For a set of 15 crystals with the rutile structure, the task is to find one with a density of 1.24 g/cm³, within 0.30 g/cm³. Candidates are calculated one by one with PBEsol in VASP.

Each candidate's mean atomic mass is known in advance and is given in the following table.

| candidate | mean atomic mass (u) |
|---|---|
| CaCl2 | 36.99 |
| PtSe2 | 117.67 |
| PbF2 | 81.73 |
| WSe2 | 113.93 |
| SnH2 | 40.24 |
| PtS2 | 86.40 |
| GeBr2 | 77.48 |
| PbH2 | 69.74 |
| MgF2 | 20.77 |
| HfO2 | 70.16 |
| CrO2 | 28.00 |
| SnSe2 | 92.22 |
| BeH2 | 3.68 |
| ZnSe2 | 74.44 |
| PbSe2 | 121.71 |

Among crystals with the rutile structure, a higher mean atomic mass has mostly come with a higher density in earlier results. The search used this to decide which candidate to try. Starting with PbSe2, the calculated density is 6.66 g/cm³. The value lies above the target. The next candidate, SnH2, has a lower mean atomic mass of 40.24 u and gives 5.08 g/cm³. Too high, so a crystal with a lower mean atomic mass is tried: BeH2, at 3.68 u, which gives 1.11 g/cm³. This crystal is therefore the one the search was looking for.